Runs with PET-MAD-S 1.6 in UPET were carried out on NbWCN (P3m1) to find the thickness of a film with (11-20) faces that gives a mean nearest-neighbour distance of 2.0832 Å, within 0.0010 Å. For this question, results can be obtained at 4.4, 5.9, 7.4 and 8.8 Å only.

A first run was made at 8.8 Å, giving 2.1198 Å. The first run used an extreme setting and gave too high a value. The search can therefore proceed in one direction only, and 7.4 Å is selected next. The result is 2.1144 Å. The direction of the last step was correct, but it did not go far enough. At 4.4 Å, further on, 2.0813 Å was obtained. As the target is enclosed by the runs at 4.4 Å and 7.4 Å, the setting 5.9 Å between them was chosen. It gave 2.0837 Å. This agrees with the target of 2.0832 Å within the tolerance. The search is therefore completed, after four runs.